The target is a volume per atom of 16.9 Å³ for BaBiO3 (C2/m), with a tolerance of 0.1 Å³. The setting varied is the biaxial strain in the (001) plane. Each run uses r2SCAN in VASP. Calculations are available only at -1.5, 0, +1.5 and +3 %.

Run 1 is at 0 % and gives 16.6 Å³. A result that is too low calls for a change of setting. The change is chosen because stretching a crystal usually gives it more volume. +1.5 % is taken next. It yields 16.9 Å³. This is within the tolerance. The search ends here.